Let's find, for WMo7N8 (P3m1), the biaxial strain in the (0001) plane at which the density of states near the Fermi level is 0.45 states/eV per atom, allowing 0.01 states/eV per atom either way. The calculations are done with PBE in Quantum ESPRESSO. Our options for the calculation are -4.5, -3, -1.5 and 0 %. Any answer has to be one of these.

First we try -4.5 %, which gives 0.51 states/eV per atom. Look at where we started: an end of the range, and the value was already too high. Only one direction is left, so we go to -1.5 %, which gives 0.42 states/eV per atom. If the change were linear, the target would be at about -2.5 %. Nearest to that is -3 %, and the run there gives 0.45 states/eV per atom. Here the result is inside the tolerance, and the search is done after three runs.